In this exercise, the basal-plane phonon-limited electron mobility at 300 K of 13 crystals that contain boron is calculated candidate by candidate with PBEsol in Quantum ESPRESSO 7.5, until one is found at 676.8 cm²/(V s) within 30.0 cm²/(V s). For the mobility, the bands were fitted to HSE06 in VASP, and the electron–phonon couplings come from a GGA in Quantum ESPRESSO. For each candidate, the effective electron mass has already been calculated. The table gives these values.

| candidate | electron mass (mₑ) |
|---|---|
| AlGa2BN4 (P-42m) | 0.29 |
| BPSe4 (I-4) | 0.84 |
| Al2GaBN4 (I-42m) | 0.38 |
| AlBN2 (R3m) | 0.42 |
| B3PN2 (I-4m2) | 0.41 |
| AlBPN (P3m1) | 0.42 |
| AlBP2 (R3m) | 0.32 |
| InBSbP (R3m) | 0.32 |
| AlBN2 (P3m1) | 0.49 |
| GaBPN (P3m1) | 0.24 |
| B2SbAs (R3m) | 0.30 |
| AlBAs2 (R3m) | 0.32 |
| Al2InBN4 (P-42m) | 0.27 |

The choice is guided by a tendency seen in earlier results for crystals that contain boron: a larger effective electron mass mostly goes with a lower basal-plane phonon-limited electron mobility at 300 K. The first calculation, for InBSbP, yields a basal-plane phonon-limited electron mobility at 300 K of 260.4 cm²/(V s). The result falls short of the target. We therefore turn to GaBPN, whose effective electron mass is smaller at 0.24 mₑ, and obtain 877.1 cm²/(V s). From a linear estimate based on the last two results, the target should lie at an effective electron mass of about 0.27 mₑ. The nearest candidate left is Al2InBN4 (0.27 mₑ), which gives 860.9 cm²/(V s). The value lies above the target, which points to a crystal with a larger effective electron mass. For B2SbAs, with 0.30 mₑ, the result is 685.2 cm²/(V s). The result matches the target of 676.8 cm²/(V s) within the tolerance, so this is the crystal we were looking for.